For MgZnO2 (Pm), the biaxial strain in the (010) plane is sought at which the volume per atom equals 12.51 Å³ to within 0.02 Å³. The runs use PBE in SIESTA 5.4.2. Calculations can be done at -1, 0, +1 and +2 % and at no other setting.

The first run, at +2 %, gives 12.62 Å³. It is known that stretching a crystal usually gives it more volume. With the current value too high, the search continues at +1 %, which yields 12.50 Å³. The result lies close enough to 12.51 Å³, so the search stops after two runs. By interpolation between the runs, exactly 12.51 Å³ corresponds to about +1.08 %.